The task is to find, among 12 films with (100) faces, a crystal whose ionisation energy is 5.597 eV within 0.100 eV. We use PBE in Quantum ESPRESSO 7.5 and calculate one candidate after the other. The table below lists the mean nearest-neighbour distance for each candidate, taken from earlier calculations.

```
candidate	crystal structure	film	mean nearest-neighbour distance (Å)
HfSiSe(100)	P4/nmm	7.1 Å	2.609
Pb4TeS3(100)	C2/m	21.3 Å	2.864
LaCuSO(100)	P4/nmm	8.0 Å	2.276
Zn2CdO3(100)	C2	15.3 Å	2.008
HfGeO4(100)	I-4m2	3.9 Å	1.876
MgZnO2(100)	Pmn2_1	8.3 Å	1.942
MgZnF4(100)	P-42_1m	9.5 Å	1.986
TaVO5(100)	Pmn2_1	3.8 Å	1.758
SiO2(100)	P4_12_12	10.2 Å	1.586
ZrHfO4(100)	P2_1	5.1 Å	2.005
Sr2TiSnO6(100)	I4/m	8.5 Å	2.054
ZrTiO4(100)	I-4m2	3.9 Å	1.910
```

Earlier results for films with (100) faces show that those with a larger mean nearest-neighbour distance mostly have a lower ionisation energy. We use this to guide the choice.

1. We start with ZrHfO4(100). Its ionisation energy is 7.332 eV.
2. The result is above the target. We therefore pick a crystal with a larger mean nearest-neighbour distance, HfSiSe(100) (2.609 Å), and get 4.885 eV.
3. We need a higher result, which points to a smaller mean nearest-neighbour distance. LaCuSO(100), with 2.276 Å, gives 3.975 eV.
4. LaCuSO(100) does not follow the rule of thumb and moves us away from the target. The mean nearest-neighbour distance is only a rough guide, so we carry on. Since we are below the target, we move to a smaller mean nearest-neighbour distance and try Zn2CdO3(100), with a mean nearest-neighbour distance of 2.008 Å. This gives 5.630 eV.

This lies within the tolerance of the target, so we have found our crystal.